The target is a maximum atomic spin moment of 2.164 μB for Fe2Co2N (P4/mmm), with a tolerance of 0.009 μB. The setting varied is the biaxial strain in the (001) plane. Each run uses PBE in Quantum ESPRESSO. The set of possible settings was limited to -1.6, -0.8, 0, +0.8 and +1.6 %.

Run one is at 0 %, with a result of 2.212 μB.

The target is lower than this. A second point at −1.6 % is taken to find the direction. It returns 2.119 μB.

By a linear estimate, the target lies at roughly −0.83 %. The run is made at −0.8 %, the nearest available setting. It returns 2.167 μB.

This is close enough to the target value of 2.164 μB. The search therefore ends.

All runs are collected in the following table. They appear in the order in which they were carried out.

| strain (%) | max. spin moment of an atom (μB) |
|---|---|
| 0 | 2.212 |
| −1.6 | 2.119 |
| −0.8 | 2.167 |